The question is which of 11 niobium-doped crystals that contain oxygen has a change in volume per atom of 2.33 %, to within 0.06 %. We answer it with PBEsol calculations in VASP 6.6.1, one candidate at a time.

For each candidate, the distance to the site's neighbours is known from earlier calculations and appears in the table below.

| candidate | crystal structure | defect | mean distance to neighbours (Å) |
|---|---|---|---|
| ZrHfGe2O8 | P422 | Nb-doped, cell of 48 atoms | 2.1622 |
| Sr2TiTaO6 | I4/m | Nb-doped, cell of 40 atoms | 2.0051 |
| Ni3TeO6 | R3 | Nb-doped, cell of 40 atoms | 2.0136 |
| Ba2ZrSnO6 | P4/mmm | Nb-doped, cell of 40 atoms | 2.0041 |
| MgWO4 | P2/c | Nb-doped, cell of 24 atoms | 2.0122 |
| WO3 | P4/nmm | Nb-doped, −1% biaxial strain in the (001) plane, cell of 32 atoms | 1.9100 |
| Sr2HfTiO6 | I4/m | Nb-doped, cell of 40 atoms | 1.9965 |
| BaSrTi2O6 | Amm2 | Nb-doped, cell of 40 atoms | 1.9790 |
| Ba2ZrTiO6 | Fm-3m | Nb-doped, cell of 40 atoms | 1.9940 |
| LaYTa2O8 | P2 | Nb-doped, cell of 24 atoms | 2.0240 |
| TiSiO4 | F-43m | Nb-doped, cell of 24 atoms | 1.8691 |

Among niobium-doped crystals that contain oxygen, a larger distance to the site's neighbours mostly goes with a smaller change in volume per atom in earlier results. We use this trend to choose the next candidate.

A first calculation for Nb-doped Ba2ZrSnO6 gives 0.24 %.

Since the result is too low, the next candidate has a smaller distance to the site's neighbours. For Nb-doped TiSiO4 (1.8691 Å), we obtain 2.35 %.

This crystal meets the requirement, and no further candidates need checking.